The aim here is to find the strain along [0001] under uniaxial stress that gives Mo2TeS3 (P3m1) a density of 6.22 g/cm³, within 0.01 g/cm³. All runs use PBE+D3(BJ), in VASP. Runs are available only at -1.5, -0.75, 0, +0.75 and +1.5 %.

The first setting is 0 %. It gives 6.13 g/cm³.

So far the value is too low. It is known that stretching a crystal usually lowers its density. The search therefore moves to -0.75 %, which gives 6.17 g/cm³.

By a linear estimate from the last two runs, the target lies at about -1.69 %. The next run is at -1.5 %, the closest setting. It gives 6.21 g/cm³.

This lies close enough to the target of 6.22 g/cm³. The search stops after three runs.